At which share of Ga replaced by Al does the volume per atom of Ga2SbAs (P3m1) reach 25.879 Å³, within 0.020 Å³? We answer this with r2SCAN calculations in VASP. Keep in mind that runs are possible only at 0, 12.5, 50, 75 and 100 %.

We begin with 100 %, which gives 26.108 Å³.
With the first run at one end of the range giving too high a value, the search can only continue toward the other end. The next step is 50 %, which yields 25.967 Å³.
Drawing a straight line through the last two points, we expect the target at about 19 %. At 12.5 %, the nearest setting we can use, the result is 25.888 Å³.
That is within the tolerance, and the search ends here.